This search finds the pressure for which the minimum direct gap of Na4Br3Cl (Pm-3m) equals 4.442 eV within 0.010 eV. Calculations: rev-vdW-DF2, VASP. The search is limited to 0, 0.5, 1, 1.5 and 2 GPa. Runs at other settings are not possible.

At 0 GPa, the first run gives 4.309 eV.

The first run used an end setting and gave a value that was too low. Only settings on one side remain. The next is 0.5 GPa, which gives 4.378 eV.

A straight line through the last two points gives about 0.96 GPa. The nearest available setting is 1 GPa. It yields 4.442 eV.

The result meets the tolerance. We stop here.